Which of 15 crystals of space group Imm2 has a minimum direct gap of 3.98 eV, within 0.10 eV? The minimum direct gap is calculated for one candidate at a time with PBEsol in the unnamed plane-wave code.

For each candidate, the volume per atom is known from earlier calculations. The values follow.

| candidate | volume per atom (Å³) |
|---|---|
| Ga2BP3 | 16.9 |
| NaLaZr2O6 | 13.3 |
| SrHfAl2O6 | 10.3 |
| Y2Sc2Ga2InN7 | 11.8 |
| SrHf2PbO6 | 13.6 |
| Al2Ga3N5 | 11.0 |
| Sr2Ca2Sb2O | 27.5 |
| Zn4CdTe4Se | 27.9 |
| Al5AsP3N | 18.3 |
| Sr2Ca2Bi2O | 28.6 |
| Al2Ga3P5 | 20.3 |
| CaHf2PbO6 | 13.2 |
| Al2Ga3As5 | 22.7 |
| Sr2Ca2As2O | 24.5 |
| Be4HgSe4S | 18.3 |

Earlier results for crystals of space group Imm2 show that a larger volume per atom mostly goes with a smaller minimum direct gap. This guides the choice of candidates. The first candidate is NaLaZr2O6. Its minimum direct gap comes out at 3.85 eV. The value falls short. Moving to a smaller volume per atom, the next candidate is CaHf2PbO6 (13.2 Å³). It gives 3.44 eV. CaHf2PbO6 did not behave as the rule of thumb expects. Its result went further from the target. So the volume per atom alone does not decide. Since the value was below the target, SrHfAl2O6 was tried next, with a smaller volume per atom of 10.3 Å³. The result was 4.05 eV. That is close enough to 3.98 eV. This crystal is the one looked for.